For Bi2Se3 (R-3m), we search for the pressure that gives a minimum optical phonon frequency of 42.6 cm⁻¹, within 0.6 cm⁻¹, using MACE-MPA-0+D3(BJ) as implemented in MACE. We compute this quantity only at 0, 1.5, 3 and 6 GPa.

The search begins at 6 GPa, which yields 55.3 cm⁻¹. The search starts at one end of the range, where the value turns out too high. The remaining settings all lie on one side, and the run with 3 GPa returns 50.1 cm⁻¹.

Drawing a straight line through the two latest results places the target at about -1.3 GPa. At the nearest setting, 0 GPa, we find 42.5 cm⁻¹. The result meets the tolerance, and no further runs are needed.